Tuning the mean nearest-neighbour distance of Au2P3 (C2/m) by pressure

At which pressure does the mean nearest-neighbour distance of Au2P3 (C2/m) come to 2.269 Å, to within 0.002 Å? Calculations with PBE in VASP 6.6.1 are used to find out. Calculations are available only at the following settings: 0, 1.5, 3, 4.5 and 6 GPa.

The first run, at 0 GPa, gives 2.281 Å. Pressure usually brings the atoms closer together, and the value so far is too high. The next run accordingly uses 1.5 GPa and yields 2.270 Å. The result is within the tolerance, so no further runs are needed. Total: two runs.